**Bulk modulus of ZnHg2Te3 (Imm2) as a function of share of Te replaced by S**

Using PBE in VASP, runs at several settings of the share of Te replaced by S are made until the bulk modulus of ZnHg2Te3 (Imm2) lies within 1.00 GPa of 36.74 GPa. The available settings are limited to 0, 33.3, 66.7 and 100 %.

A first calculation at 100 % gives 56.88 GPa. Settings on only one side remain after the first run, at an extreme setting, returned a value that is too high. Running 66.7 % next gives 48.40 GPa. A straight line through the last two runs reaches the target at about 21 %. The nearest available setting is 33.3 %, which gives 41.83 GPa. A linear estimate from the last two runs places the target near 7 %. The closest setting that can be run is 0 %, and it gives 36.96 GPa. The target value 36.74 GPa is reached within the tolerance, which ends the search.